## Searching crystals of space group Amm2 for a chosen longitudinal speed of sound

We want to find, among 9 crystals of space group Amm2, a crystal whose longitudinal speed of sound is 7.53 km/s, allowing 0.09 km/s. The longitudinal speed of sound is calculated for one candidate after another with rigid-ion Morse in LAMMPS 22 Jul 2025. Each candidate's mean atomic mass is known in advance. Here they are.

| candidate | mean atomic mass (u) |
|---|---|
| BaSiO3 | 43 |
| BaSrZn2O4 | 52 |
| CaZn3O4 | 38 |
| ZnSiO3 | 28 |
| MgGeSnO5 | 37 |
| BaCaSn2O6 | 51 |
| Ba3SrZr2O8 | 58 |
| MgZnGe4O10 | 34 |
| Li8TiGeO8 | 17 |

Among crystals of space group Amm2, a higher mean atomic mass has mostly gone with a lower longitudinal speed of sound in earlier results. We use this to decide which candidate to try.

Our first choice is ZnSiO3. The result is 7.15 km/s. That is too low, so we turn to a crystal with a lower mean atomic mass: Li8TiGeO8, whose mean atomic mass is 17 u. It gives 7.57 km/s. This is the crystal we were looking for, and the search ends here.